### Candidates among crystals of three elements for a required phonon-limited resistivity at 300 K

Among 14 crystals of three elements, the one with a phonon-limited resistivity at 300 K of 26 μΩ cm, within 1 μΩ cm, was sought. The phonon-limited resistivity at 300 K was calculated for one candidate at a time with PBEsol in the unnamed plane-wave code. Earlier calculations have provided the Drude plasma energy for each candidate. These values are given below.

```
candidate  structure  Drude plasma energy (eV)
AgPdSn2        P-3m1                      7.01
Ag2AuSn        P-6m2                      8.25
WMoC2           Imm2                      3.79
AuSnSb        Pmn2_1                      4.83
Al3PtRu2      P4/mmm                      5.44
HfTiC            R3m                      3.74
LaGa3Pt         I4mm                      4.50
TiTaN         P4/nmm                      3.86
Zr3CN2        I4/mmm                      6.51
CoW2B2          Immm                      4.37
Ta3CN2          Amm2                      3.74
HfMoSi          Fmmm                      3.67
NiAgSn2        P-3m1                      6.44
NbVMo2         F-43m                      7.72
```

For crystals of three elements, earlier results indicate that the phonon-limited resistivity at 300 K is mostly lower where the Drude plasma energy is higher. This was taken into account when the candidates were chosen.

First, HfMoSi was calculated, yielding a phonon-limited resistivity at 300 K of 49 μΩ cm. This result is too high, so a candidate with a higher Drude plasma energy was taken next: Zr3CN2, with a Drude plasma energy of 6.51 eV. It gave 13 μΩ cm. According to a linear estimate, a Drude plasma energy of about 5.48 eV is required. The nearest candidate left is Al3PtRu2, at 5.44 eV, which gave 9 μΩ cm. The calculation for Al3PtRu2 contradicted the rule of thumb by moving away from the target. Other factors besides the Drude plasma energy are therefore involved, and the search was continued. As the value fell short of the target, HfTiC, whose Drude plasma energy is lower at 3.74 eV, was calculated next and gave 26 μΩ cm. Since the result corresponds to the target of 26 μΩ cm, this crystal was taken as the one sought.